Searching crystals that contain zirconium for a chosen longitudinal speed of sound

Question: which of 10 crystals that contain zirconium has a longitudinal speed of sound of 5.571 km/s, within 0.100 km/s? We calculate the longitudinal speed of sound one candidate at a time, using PET-OMat-S in UPET.

Each candidate comes with a known mean atomic mass, shown here.

```
candidate   structure  mean atomic mass (u)
Zr2VN3          P-3m1                 45.90
ZrAlC2           R-3m                 35.56
Zr3CrMo4N8       P3m1                 51.35
ZrHfSiGe       P2_1/m                 92.61
ZrNiPt2Ge4         Pm                103.82
ZrTaSi2        Pmc2_1                 82.09
ZrHf4N5          Immm                 87.52
Zr3HfMn8         P3m1                 74.31
ZrTiAl6          I4mm                 37.62
Zr2ZnPd        P4/mmm                 88.56
```

The choice is guided by earlier results for crystals that contain zirconium. They show that a higher mean atomic mass mostly comes with a lower longitudinal speed of sound.

The first candidate is Zr2ZnPd. Its longitudinal speed of sound comes out as 4.357 km/s. Below target. The next choice is Zr3HfMn8, with a lower mean atomic mass of 74.31 u. Its result is 4.672 km/s. This is too low. So we pick a crystal with a lower mean atomic mass: Zr3CrMo4N8, at 51.35 u. It gives 7.573 km/s. The mean atomic mass range left open by the search is 51.35 u to 74.31 u. This range follows from the results so far and the rule used to pick candidates. There are no untried candidates inside it. The search therefore ends here, after three runs. Of the crystals tried, Zr3HfMn8 came closest with 4.672 km/s.